## Searching tungsten-doped crystals for a target change in volume per atom

We search 11 tungsten-doped crystals for one with a change in volume per atom of 0.460 %, within 0.100 %. Each candidate is calculated in turn with MACE-MPA-0 in MACE 0.3.16. The distance to the site's neighbours of each candidate is known from previous calculations and is given in the table.

```
candidate  crystal structure                     defect  mean distance to neighbours (Å)
CdS                 wurtzite  W-doped, cell of 36 atoms                           2.3039
Nb4N3                 I4/mmm  W-doped, cell of 35 atoms                           2.1942
TaNbB2O8               I-4m2  W-doped, cell of 48 atoms                           2.1037
HfTiC2                P4/mmm  W-doped, cell of 32 atoms                           2.2378
ZrTiN2                  R-3m  W-doped, cell of 28 atoms                           2.2103
TaMoN2                  P3m1  W-doped, cell of 32 atoms                           2.1982
TiS                  WC type  W-doped, cell of 36 atoms                           2.4824
ZrHfTiN3                P3m1  W-doped, cell of 24 atoms                           2.2237
HfTiSi4                 F222  W-doped, cell of 36 atoms                           2.6845
Si2N2O                Cmc2_1  W-doped, cell of 60 atoms                           1.9344
CrB                     Cmcm  W-doped, cell of 24 atoms                           2.2525
```

Earlier results for tungsten-doped crystals show that those with a larger distance to the site's neighbours mostly have a smaller change in volume per atom. This guides the choice of candidates.

1. Our first choice is W-doped ZrTiN2, with a result of 0.044 %.
2. Since the value is too low, we move to W-doped TaNbB2O8, which has a smaller distance to the site's neighbours (2.1037 Å). The result is 0.486 %.

This is the crystal we were after, which ends the search after two runs.